# Crystals of the WC type and their minimum optical phonon frequencies: finding a match

The question is which of 10 crystals of the WC type has a minimum optical phonon frequency of 466.41 cm⁻¹, within 20.00 cm⁻¹. We calculate the minimum optical phonon frequency with r2SCAN in the unnamed plane-wave code, one candidate at a time.

Each candidate's bulk modulus is already known from earlier calculations, and the table shows them.

```
candidate,bulk modulus (GPa)
NbN,332
AlAg,104
AuRu,229
TaN,361
MoC,364
VN,357
MoN,370
NbP,192
WC,404
CuIr,258
```

Earlier results for crystals of the WC type show that those with a higher bulk modulus mostly have a higher minimum optical phonon frequency. That gives us a way to choose the next candidate.

1. We start with WC, and its minimum optical phonon frequency comes out at 568.91 cm⁻¹.
2. Too high. We go to a lower bulk modulus and take VN, whose bulk modulus is 357 GPa. That gives 556.87 cm⁻¹.
3. The value is above the target, so we move to NbN, with its lower bulk modulus of 332 GPa. It gives 519.34 cm⁻¹.
4. The result is above the target, so we pick a crystal with a lower bulk modulus, namely CuIr at 258 GPa, and get 103.61 cm⁻¹.

Think of it as an interval on the number line, from 258 GPa to 332 GPa. That's where the bulk modulus ought to be, given the results and the rule behind the search. Every untried candidate lies outside it. The nearest point we actually reached is NbN, at 519.34 cm⁻¹, so the search ends there.